Locating the share of I replaced by Cl that yields a desired density for CuI (zinc blende)

This section locates the share of I replaced by Cl at which the calculated density of CuI (zinc blende) equals 5.7 g/cm³, within 0.1 g/cm³. All runs use PET-OMAD-S in UPET. No setting other than 0, 25, 50, 75 and 100 % can be sampled.

At 75 %, the initial calculation yields 5.0 g/cm³.

This is too low, and one run does not show which direction raises it. A second run at 25 % gives 5.7 g/cm³.

The search is complete after two runs, since this value matches the target within the tolerance.